**Memo: strain along [001] under uniaxial stress needed to reach a target volume per atom for TiO2 (Pnma)**

Target: a volume per atom of 11.34 Å³ for TiO2 (Pnma), within 0.01 Å³. The setting varied is strain along [001] under uniaxial stress, and the volume per atom is calculated with PBEsol using the unnamed plane-wave code. Runs are available only at -1.2, 0, +1.2 and +2.4 %.

First, at 0 %: 11.28 Å³. At this stage the value is too low. Given that stretching a crystal usually gives it more volume, +1.2 % is the setting to try. It returns 11.34 Å³. Since this is within tolerance, the search ends after two runs.